## Finding the biaxial strain in the (0001) plane that gives Hf2Ti2NbC5 (R3m) the wanted strain normal to the plane

Using r2SCAN in VASP 6.6.1, I search for the biaxial strain in the (0001) plane at which the strain normal to the plane of Hf2Ti2NbC5 (R3m) equals -0.8 %, within 0.1 %. For this question, I am limited to -1.5, -0.75, +0.75 and +1.5 %.

At -0.75 % the calculation gives 0.4 %. My result is too high at this point. Since a crystal that is stretched in a plane usually gets thinner across it, the next setting should be +0.75 %. It gives -0.4 %. A linear estimate based on the last two runs gives about +1.50 %. Since +1.5 % is the nearest setting available, I run it and find -0.8 %. That is close enough to the target of -0.8 %, and I stop after three runs.

The table below lists all the runs I have just described, in the order in which I made them.

```
strain (%)  normal strain (%)
-0.75                     0.4
0.75                     -0.4
1.5                      -0.8
```